Tuning the maximum zone-centre phonon frequency without LO shift of MoSeS (P6_3mc) by biaxial strain in the (0001) plane

The aim is to find the biaxial strain in the (0001) plane at which the maximum zone-centre phonon frequency without LO shift of MoSeS (P6_3mc) reaches 417 cm⁻¹, within 1 cm⁻¹. This is determined with MACE-MPA-0+D3(BJ) calculations in MACE. Runs are available at 0, +0.8, +1.6 and +2.4 % and at no intermediate or further settings.

At 0 %, the first calculation gives 433 cm⁻¹. The first run used a setting at one end of the available range, and the result was too high. Only settings on one side are therefore left, and +1.6 % was run next. It gave 423 cm⁻¹. A straight line through the last two runs reaches the target at about +2.56 %. The nearest available setting is +2.4 %, which gives 417 cm⁻¹. This is sufficiently close to the target of 417 cm⁻¹, so the search ends after three runs.